## Finding the biaxial strain in the (001) plane at which Bi4PClO4 (C2/m) reaches a target band gap

We wanted to find the biaxial strain in the (001) plane at which the band gap of Bi4PClO4 (C2/m) came to 0.413 eV, within 0.008 eV, and answered this with PBE calculations in VASP. Calculations were limited to the settings -3, -2, -1 and 0 %.

We began at 0 % and obtained 0.456 eV. With the first run at the end of the available range and its result too high, every remaining candidate lay on one side. We took -1 % next and obtained 0.411 eV. The result was close enough to 0.413 eV, within the tolerance, and the search stopped here.